Among 9 point defects in crystals that contain molybdenum, one with a change in volume per atom of −1.970 % within 0.200 % is the goal. We compute the change in volume per atom candidate by candidate with LDA in CP2K 2026.2.

For each candidate, earlier calculations already provide the distance to the site's neighbours. The following table summarises these values.

```
candidate   crystal structure                                           defect  mean distance to neighbours (Å)
TiMoSe4                 P-6m2                                         6.25% As                             2.52
MoSe2                P6_3/mmc                       Cu-doped, cell of 24 atoms                             2.50
Mo4Te2SeS5               P3m1                                           25% Bi                             2.70
MoTeS                      Pm                                           25% Bi                             2.83
Mo2SeS3                  P3m1                                         16.7% Sb                             2.86
VMoSe3S                  P3m1  16.7% P, −1% biaxial strain in the (0001) plane                             2.27
Mo2Se3S                  P3m1                        N-doped, cell of 24 atoms                             1.99
MoS2                 P6_3/mmc                                            25% P                             2.42
Mo6SnS8                   R-3                                         12.5% Se                             2.49
```

Earlier results indicate that, within point defects in crystals that contain molybdenum, the change in volume per atom is mostly larger where the distance to the site's neighbours is larger. This trend guides the selection. First in line is VMoSe3S with 16.7% P, with a calculated change in volume per atom of −5.136 %. That is too low, so the next candidate has a larger distance to the site's neighbours: Cu-doped MoSe2, at 2.50 Å. It gives 0.474 %. The last two results, joined by a straight line, reach the target at a distance to the site's neighbours of about 2.40 Å. Next comes MoS2 with 25% P, the closest left at 2.42 Å, which gives −1.889 %. The search therefore ends with this crystal, after three runs.